We looked for the strain along [1-100] under uniaxial stress at which MoSeS (P-6m2) has a density of 6.308 g/cm³, to within 0.005 g/cm³, using PBE+D3(BJ) in VASP 6.6.1. Calculations could be set up at -2.4, -1.6, -0.8 and 0 % and at no other settings.

At -1.6 %, the first calculation gave 6.274 g/cm³. Because stretching a crystal usually lowers its density and the last result was too low, the next setting followed directly: -2.4 %. Its run gave 6.306 g/cm³. With that, the target was met and the search was closed.